A target band gap among crystals of four elements

This record follows a search through 11 crystals of four elements for a band gap of 3.7 eV, within 0.1 eV. Each candidate is calculated in turn with HSE06@PBE, using GPAW. All crystal structures were first relaxed with PBEsol, and the calculations were then done on those structures. The mean atomic mass of each candidate is already known and is listed below.

| candidate | structure | mean atomic mass (u) |
|---|---|---|
| YIn2BiO6 | P-3m1 | 62.35 |
| YTaGe2O6 | P4/mmm | 51.11 |
| AlGa4InP6 | R3 | 50.54 |
| BaMo2Se2O11 | Cmc2_1 | 41.45 |
| SiGePb2O8 | P-4m2 | 53.59 |
| Ba6SiGeO10 | I-42m | 60.26 |
| RbNaCO3 | P3m1 | 28.08 |
| SiGe2SnO8 | Imm2 | 35.00 |
| AgBi2S3Br | P2_1/m | 100.27 |
| Ba2NbAlO6 | P4/mmm | 49.05 |
| HfAl2SnO6 | R3 | 44.72 |

We rely on a trend seen in earlier results for crystals of four elements. Those with a higher mean atomic mass mostly have a smaller band gap. First we calculate SiGePb2O8, which gives 2.4 eV. Since the value falls short of the target, SiGe2SnO8 was taken next because of its lower mean atomic mass of 35.00 u. The result is 3.7 eV. This crystal is the one the search was for. It took two runs to find it.